For NbB2 (P6/mmm), we search for the share of Nb replaced by Mo that brings the Poisson's ratio to 0.2712, within 0.0010. Each run uses PBEsol in VASP. The available runs use 0, 33.3, 66.7 and 100 %, and nothing lies in between.

At 0 %, the first calculation yields 0.2019. The search starts at the end of the available range, but the value there is too low. As a result, every remaining candidate lies on one side, and 33.3 % comes next. It yields 0.2339.

Drawing a straight line through the last two results, we expect the target at about 72 %. The closest setting we can use is 66.7 %, which yields 0.2686. The last step goes the right way but not far enough, so we move on to 100 %. It gives 0.2712. This meets the target of 0.2712 within the tolerance, after four runs in total.